# Finding the biaxial strain in the (0001) plane at which Ge2Sb2Te5 (P-3m1) reaches a target density

In this protocol the biaxial strain in the (0001) plane is varied until the density of Ge2Sb2Te5 (P-3m1), calculated with rVV10 in VASP 6.6.1, matches 5.90 g/cm³ within 0.01 g/cm³. Only the settings 0, +1, +2 and +3 % are admissible in the runs, which means that the search proceeds over these values alone.

Starting at 0 %, we obtain 5.96 g/cm³. As the current result is too high and stretching a crystal usually lowers its density, the search continues on the side this indicates, with +2 %. That run gives 5.84 g/cm³. Fitting a straight line to the last two results suggests a setting of about +1.0 %. The run at +1 %, which is closest to this estimate, gives 5.90 g/cm³. This lies within the tolerance around the target of 5.90 g/cm³, so the search ends here after three runs.